Setting the lattice parameter a of SnSe (rock salt) through the share of Sn replaced by Ca

Calculations with r2SCAN in VASP are used to find at which share of Sn replaced by Ca the lattice parameter a of SnSe (rock salt) comes to 5.9902 Å, within 0.0040 Å. The choice of setting is limited to 0, 25, 50, 75 and 100 %.

At 100 %, the first run gives 5.9433 Å. The starting setting was at the edge of the range, and its value is too low. So the search can only move one way. Next is 50 %, with a result of 5.9877 Å. The target is met within the tolerance, and the search is complete.